Tuning the lattice parameter b of Re2WMoTe8 (Pm) by pressure

For Re2WMoTe8 (Pm), the pressure giving a lattice parameter b of 3.3582 Å, within 0.0030 Å, is located through PBE+D3(BJ) calculations in VASP 6.6.1. Only the following settings are available for runs: 0, 1.5, 3 and 6 GPa.

Starting at 1.5 GPa gives 3.4033 Å. The current value is too high, and pressure usually shortens the lattice parameters. The search therefore moves to 6 GPa. The result there is 3.3597 Å. That meets the target within the tolerance. The search stops here after two runs.